For Sc2AlGa3N6 (P31m), the share of N replaced by P is varied until the volume per atom comes to 13.382 Å³ within 0.500 Å³, with each run calculated by PBEsol in Quantum ESPRESSO 7.5. The available settings are 0, 16.7, 50, 83.3 and 100 %, and runs at settings in between are not possible.

A first run at 0 % comes out at 12.090 Å³. Too low at the extreme setting means the remaining settings are all on one side. The next run uses 16.7 % and returns 13.238 Å³. This lies within the tolerance, so the search ends here.